Search among crystals that contain nickel for a chosen volume per atom

Among 14 crystals that contain nickel, one is sought whose volume per atom lies within 0.3 Å³ of 17.0 Å³. Candidates are calculated one after the other, using PET-OMAD-S in UPET 0.3.1.

Each candidate is listed below with its mean atomic mass, which is already known.

| candidate | structure | mean atomic mass (u) |
|---|---|---|
| Cd3Ni3Au2 | Pmmm | 113 |
| NiS | P4_2/mmc | 45 |
| CoNi2RuSi8 | Cmmm | 42 |
| Ni3Sb | Pmmn | 74 |
| AlNiCu2 | P2/m | 53 |
| NiPt2Ge2 | Amm2 | 119 |
| Co3NiSi8 | R-3m | 38 |
| Ni3PdSn4 | Pm | 95 |
| MgNiSb | half-Heusler | 68 |
| ScInNi2 | Heusler | 69 |
| CoNi2AuSi4 | Pm | 61 |
| LiNi3H4 | Pm-3m | 23 |
| Ba2NiPtSe6 | P-3m1 | 100 |
| NiBiSe | P2_13 | 116 |

Earlier data on crystals that contain nickel link the mean atomic mass to the volume per atom. A higher mean atomic mass there mostly means a larger volume per atom. This directs the search. Starting with AlNiCu2 gives 11.7 Å³. The value falls short. Moving to a higher mean atomic mass, the next candidate is Ni3PdSn4 (95 u). It gives 16.9 Å³. This crystal is the match. The search took two runs.